Tuning the maximum zone-centre phonon frequency without LO shift of SnSe (single layer) through the biaxial strain in its plane

At which biaxial strain in its plane does the maximum zone-centre phonon frequency without LO shift of SnSe (single layer) reach 198.29 cm⁻¹, within 0.40 cm⁻¹? We answer this with calculations using PET-OMat-S in UPET. The calculations can be done only at -2, -1, 0, +1 and +2 %.

We start at 0 %. The result is 194.56 cm⁻¹.

This value is too low. One run does not show which way to go. So we make a second run at +2 %. It gives 198.13 cm⁻¹. The value lies within the tolerance. We stop after two runs.